# Selecting from crystals that contain tin by transverse speed of sound

To find a transverse speed of sound of 1.336 km/s within 0.070 km/s among 10 crystals that contain tin, candidates are calculated one at a time with PET-OMat-S in UPET 0.3.1. The mean nearest-neighbour distance of each candidate, known from earlier calculations, is listed below.

```
candidate           mean nearest-neighbour distance (Å)
NiAuSnBi (P3m1)                                    2.68
MnSnO3 (R3c)                                       2.09
Ag12Sn3Sb (Pmm2)                                   2.98
Ge2SnPbAs2P2 (Cm)                                  2.58
Mn6InSn (P-6m2)                                    2.56
Y2MgAu2Sn (P3m1)                                   2.87
Ni4Hg3Sn3 (P2/m)                                   2.64
CuAg3Pd2Sn2 (Amm2)                                 2.85
Sn3N4 (Fd-3m)                                      2.15
GeSn3O8 (P-4m2)                                    2.01
```

Previous results for crystals that contain tin link a larger mean nearest-neighbour distance mostly to a lower transverse speed of sound, and the choice is based on this.

1. First, Ge2SnPbAs2P2 is calculated, giving 1.820 km/s.
2. Being too high, the result calls for a larger mean nearest-neighbour distance. CuAg3Pd2Sn2, with 2.85 Å, gives 1.562 km/s.
3. Too high. The next candidate has a larger mean nearest-neighbour distance: Ag12Sn3Sb, at 2.98 Å, gives 1.323 km/s.

This result is within tolerance of the target, so this is the crystal sought.